Search among crystals that contain lanthanum for a crystal with a prescribed elastic constant C11

Among 8 crystals that contain lanthanum, we searched for one with an elastic constant C11 of 171.97 GPa, within 4.00 GPa, calculating one candidate at a time with SIESTA at the vdW-DF-C09 level. The following table collects the volumes per atom of the candidates, which are known from earlier calculations.

```
candidate         volume per atom (Å³)
LaAg (CsCl type)                25.718
LaScO3 (P-6m2)                  18.460
La2O3 (P-3m1)                   16.023
LaZn (CsCl type)                24.878
LaCu (CsCl type)                22.395
Ba2LaSbO6 (R-3)                 16.151
LaAu (CsCl type)                24.975
LiLa (CsCl type)                27.654
```

For crystals that contain lanthanum, earlier results indicate that the elastic constant C11 is mostly lower where the volume per atom is larger. We use this to guide the choice. The search starts with LaAg, which yields an elastic constant C11 of 72.54 GPa. Since the result falls short of the target, we moved to a smaller volume per atom and calculated LaScO3 (18.460 Å³), obtaining 151.62 GPa. On a linear estimate from the two most recent results, the target corresponds to a volume per atom near 16.592 Å³. The closest remaining candidate is Ba2LaSbO6, at 16.151 Å³. Its result is 171.23 GPa. This crystal is therefore the one that was looked for, and the search ends after three runs.